This section describes a search for the biaxial strain in the (10-10) plane that brings the density of TiS (NiAs type) to 4.722 g/cm³, within a tolerance of 0.006 g/cm³. All runs used HSE06 in the unnamed plane-wave code. The setting can take only the values -2.4, -1.6, -0.8 and 0 %, and no other values were available for the calculations.

We started at 0 %, which gives 4.605 g/cm³. At this point the value is too low. It is known that stretching a crystal usually lowers its density. Following this, we chose -0.8 %, which gives 4.633 g/cm³. Moving in the same direction, but further, to -2.4 %, gives 4.719 g/cm³. The result falls within the tolerance, which completes the search after three runs.

For reference, every run discussed so far is collected in the following table in the order it was made.

```
strain (%)  density (g/cm³)
0                     4.605
-0.8                  4.633
-2.4                  4.719
```